For Al6PN5 (P3m1), the biaxial strain in the (0001) plane is sought at which the volume per atom equals 11.750 Å³ within a tolerance of 0.030 Å³. The calculations are done with PBEsol in VASP. Only the settings -2, -1, 0, +1 and +2 % are available for the runs.

A first run is made at +1 %. It gives 11.900 Å³. The result so far is too high, and since stretching a crystal usually gives it more volume, the setting 0 % is the appropriate next step. It gives 11.745 Å³. The target is thus met within the tolerance, and the search concludes after two runs.